Calculations with CP2K, using PBE, are employed to determine the biaxial strain in the (001) plane at which the minimum direct gap of Si3GeO8 (C2/m) equals 3.327 eV to within 0.020 eV. The calculations start from structures that had been relaxed with PBEsol. Calculations are, however, available only at 0, +0.8, +1.6 and +2.4 %, so the answer must be drawn from these settings alone.

A first calculation at 0 % produces 3.587 eV.

At the extreme setting tried first, the value came out too high. This leaves only the settings on one side of it, and of these +1.6 % is the next to be tried, yielding 3.313 eV.

The result lies within the tolerance, so no further runs are needed.